Adjusting pressure to reach a specified lattice parameter a in AlAs (zinc blende)

Which pressure gives AlAs (zinc blende) a lattice parameter a of 5.5652 Å, to within 0.0060 Å? This is determined by calculations with PBEsol in VASP 6.6.1. Only the settings 0, 1.5, 3, 4.5 and 6 GPa are available for runs.

Run 1, at 6 GPa: 5.5478 Å. The search moves to 4.5 GPa, because the value is too low and pressure usually shortens the lattice parameters. At 4.5 GPa the result is 5.5774 Å. 4.5 GPa and 6 GPa are adjacent and their results straddle 5.5652 Å. Neither is close enough. 4.5 GPa gives the smaller deviation, with 5.5774 Å. On a straight line, 5.5652 Å would be reached at about 5.1 GPa.